We look for a crystal among 11 point defects in crystals that contain oxygen whose change in volume per atom is -1.949 %, to within 0.300 %. Each candidate is calculated separately with MACE-MPA-0+D3(BJ), using MACE 0.3.16.

For each candidate, the distance to the site's neighbours is known from previous calculations, as listed here.

| candidate | crystal structure | defect | mean distance to neighbours (Å) |
|---|---|---|---|
| NbNO | P2_1/c | 25% C | 2.128 |
| NaMgBO3 | C2/c | Ge-doped, cell of 36 atoms | 1.779 |
| LiCuAg6O4 | I222 | As-doped, cell of 24 atoms | 2.403 |
| MgZnO2 | P3m1 | Li-doped, cell of 36 atoms | 1.991 |
| Sc2Si2O7 | C2/m | Ti-doped, cell of 33 atoms | 2.004 |
| LuScSi2O7 | C2 | Cl-doped, cell of 33 atoms | 2.050 |
| ScAlIn2O6 | R3 | 12.5% Ge | 1.989 |
| ZnBeO2 | P3m1 | Cd-doped, cell of 36 atoms | 2.119 |
| GaHO2 | Pnma | 12.5% Pb | 2.239 |
| LiTaO3 | R3c | 16.7% N | 2.133 |
| Mg2ZnCdO4 | Cmmm | 25% F, −2% biaxial strain in the (110) plane | 2.268 |

Earlier results for point defects in crystals that contain oxygen show that those with a larger distance to the site's neighbours mostly have a larger change in volume per atom. This guides the choice of the next candidate.

1. We begin with Cd-doped ZnBeO2. Result: 2.179 %.
2. Too high. The next candidate should have a smaller distance to the site's neighbours, so we take ScAlIn2O6 with 12.5% Ge, whose distance to the site's neighbours is 1.989 Å. Result: -1.861 %.

That meets the target of -1.949 %, so the search stops with this crystal.